The aim is to find the strain along [0001] under uniaxial stress for which Si (P6_3/mmc) has a minimum optical phonon frequency of 109 cm⁻¹, with a tolerance of 1 cm⁻¹. Each run is a calculation with r2SCAN in GPAW. Results can be looked up for the settings 0, +0.8, +1.6 and +2.4 %, but not for any intermediate setting.

The search begins with a run at +1.6 %. The result is 115 cm⁻¹. This value is too high. With only one run we cannot tell in which direction to move, so we try +2.4 % next and get 117 cm⁻¹. The last step went the wrong way, so the next run is at 0 %, on the other side. It gives 109 cm⁻¹. The result lies within the tolerance, and no further runs are needed.